Finding the share of Ga replaced by Al at which Ga2In2Se3S (P3m1) has the desired mean nearest-neighbour distance

This search concerns Ga2In2Se3S (P3m1): which share of Ga replaced by Al brings its mean nearest-neighbour distance to 2.5353 Å, within 0.0009 Å? Each run is a calculation with PET-OMat-S+D3(BJ) in UPET. Calculations are possible at 0, 25, 50, 75 and 100 % and at no other settings.

Starting at 25 %, the result is 2.5401 Å. The value is too high, but a single run does not indicate the direction. A second run at 75 % gives 2.5312 Å. A straight line through the last two runs reaches the target at about 52 %. The nearest setting available is 50 %, which gives 2.5347 Å. Since this is within the tolerance, the search is closed, having taken three runs in total.